The aim of this numerical experiment is to find, among 8 crystals that contain copper, one whose Fermi velocity is 8.133 ×10⁵ m/s within 0.100 ×10⁵ m/s. The Fermi velocity is calculated with PBEsol in PySCF, one candidate at a time. The geometries entering the calculations had been obtained earlier by relaxation with PBE. Already available for every candidate is the mean atomic mass, listed in the following table.

| candidate | structure | mean atomic mass (u) |
|---|---|---|
| AlCuO2 | P4mm | 31 |
| Cu2IN | P-4m2 | 67 |
| CuScO2 | P4/mmm | 35 |
| InCuO2 | P4mm | 53 |
| Al2CoCu | Heusler | 44 |
| AlCuO2 | P3m1 | 31 |
| Cu2Pt | P-3m1 | 107 |
| Cu2NCl | P-4m2 | 44 |

In earlier results for crystals that contain copper, those with a higher mean atomic mass have mostly shown a higher Fermi velocity too, and the selection of candidates relies on this.

1. The calculation for InCuO2, the first candidate, yields 4.849 ×10⁵ m/s.
2. Since the result lies below the target, we turn to a crystal with a higher mean atomic mass, namely Cu2Pt at 107 u. It gives 8.077 ×10⁵ m/s.

Since the value falls inside the tolerance, the search ends here with this crystal as the one sought.